This entry searches for the strain along [110] under uniaxial stress at which the uniaxial stress of ZnPtTeSe (P4/mmm) is 1.78 GPa, allowing 0.50 GPa. r2SCAN calculations in the unnamed plane-wave code supply the values. Runs are possible only at the following settings: -2.4, -1.2, +1.2 and +2.4 %.

I start at +2.4 %, which gives 3.82 GPa. So far the result is too high. It is known that more stretching needs more tensile stress. That points to -1.2 % as the next setting, and it gives -2.42 GPa. From the last two runs, a linear estimate gives +1.2 %. The closest setting available is +1.2 %, and it gives 2.04 GPa. The result is within the tolerance, so no further runs are needed. The search took three runs in total.